# A search over crystals that contain magnesium for a target band gap

The search runs over 9 crystals that contain magnesium. The target band gap is 1.46 eV, within 0.06 eV. One candidate at a time gets a PBE calculation in the unnamed plane-wave code. First, the known values. Earlier calculations give each candidate's volume per atom, as listed here.

```
candidate      structure  volume per atom (Å³)
Mg3SnO             Pm-3m                 16.94
Mg3Zn2HgSe2S4         Cm                 23.81
MgZn2O3               Cm                 12.28
Li2MgZnAg4          R-3m                 16.63
MgIn2O4           spinel                 13.23
MgHfTlAg           F-43m                 21.00
Mg2ZnCd3Se5S        P3m1                 27.16
MgZnSn4O10          Amm2                 13.55
La4Mg3InAg8        Pm-3m                 24.02
```

We can lean on earlier results for crystals that contain magnesium. In those, the band gap is mostly smaller where the volume per atom is larger. So we pick candidates with that in mind.

The first candidate is Mg3Zn2HgSe2S4. Its band gap comes out at 1.27 eV. The value is below the target. Next comes a crystal with a smaller volume per atom: MgHfTlAg, at 21.00 Å³. Its result is 0.00 eV. The result for MgHfTlAg moved away from the target. That goes against the rule of thumb. So the volume per atom is not all that matters. We fell short. So we pick MgZn2O3, which has a smaller volume per atom of 12.28 Å³. The result is 1.43 eV. This meets 1.46 eV within the tolerance. So the search has found its crystal.